### Tuning the minimum direct gap of ZnHgS2 (P3m1) by strain along [0001] under uniaxial stress

I searched for the strain along [0001] under uniaxial stress that gave ZnHgS2 (P3m1) a minimum direct gap of 0.435 eV within 0.007 eV, calculating each setting with PBE in VASP. The calculations could only be run at -1.6, -0.8, 0, +0.8 and +1.6 %.

Starting at 0 %, I got 0.374 eV. Too low, and one point was not enough to know the direction. A second run at -1.6 % gave 0.435 eV. That was within the tolerance of the target, so the search stopped there.